## Choosing among crystals of space group Cmmm to match a set volume per atom

This page records a search among 8 crystals of space group Cmmm for a volume per atom of 10.7 Å³, with a tolerance of 0.6 Å³. Each candidate is calculated in turn with LDA in SIESTA.

We already have the mean atomic mass for all the candidates. It is given in the table below.

```
candidate  mean atomic mass (u)
WSi                         106
Te                          128
TiTaAl2                      71
SnSiO4                       35
TiNbSi2                      49
HfSnSe4                     102
TiMo3                        84
TaSeO                        92
```

Earlier results for crystals of space group Cmmm show that those with a higher mean atomic mass mostly have a larger volume per atom, which guides the choice.

A first calculation, for TiTaAl2, yields a volume per atom of 15.6 Å³. Since the value is too high, a crystal with a lower mean atomic mass comes next. That is TiNbSi2, at 49 u, and it yields 14.7 Å³. The result is too high. Choosing a lower mean atomic mass, we take SnSiO4, whose mean atomic mass is 35 u, and get 9.9 Å³. We have stopped the search here. The closest value we found was 9.9 Å³, for SnSiO4, whereas the results to date and the guiding rule put the mean atomic mass of the wanted crystal between 35 u and 49 u. None of the candidates not yet tried lies within that window.